Our question is simple to state: what share of Hf replaced by V brings the distance to the site's neighbours of Hf4CN (Cmmm) to 2.138 Å, to within 0.010 Å? Calculations with r2SCAN in VASP 6.6.1 will tell us. Runs are available at 0, 6.25, 12.5 and 25 % and at no other settings.

We start at 25 % and get 2.050 Å.

The value from the first run, made at the end of the range, is too low. The remaining settings all lie on one side, so 6.25 % comes next. It yields 2.141 Å. That result is close enough to 2.138 Å, and we can stop.